**The biaxial strain in the (001) plane at which Na3Cu5O4 (Cm) reaches a target volume per atom**

For Na3Cu5O4 (Cm), we search for the biaxial strain in the (001) plane at which the volume per atom equals 13.409 Å³ within 0.010 Å³. All runs use PBEsol in Quantum ESPRESSO. Only -2.4, -1.6, -0.8 and 0 % are available as settings for the runs.

The search begins at 0 %, which gives 13.679 Å³. We know that stretching a crystal usually gives it more volume. With the current value too high, this points to -0.8 %, which yields 13.599 Å³. A linear estimate puts the target at about -2.70 %. The closest available setting is -2.4 %, which yields 13.413 Å³. This matches the target 13.409 Å³ within the tolerance, so no further run is needed. The search uses three runs.